Finding the strain along [1-100] under uniaxial stress at which In4SiGe3O14 (R-3m) reaches a target minimum direct gap

We now ask at which strain along [1-100] under uniaxial stress the minimum direct gap of In4SiGe3O14 (R-3m) reaches 1.172 eV, to within 0.004 eV, and we answer this with calculations using PBE in the unnamed plane-wave code. Here the choice is limited: a run can be performed at -3, -2, -1 and 0 %, and at no other setting.

At −1 %, the first calculation gives a value of 1.198 eV. We are above the target and need a second point to see which way to go. At −3 % the calculation gives 1.261 eV.

A straight line through the last two runs reaches the target at about −0.2 %. The nearest available setting is 0 %, which gives 1.171 eV. At 0 % we have 1.171 eV, close enough to 1.172 eV, and the search is complete after three runs.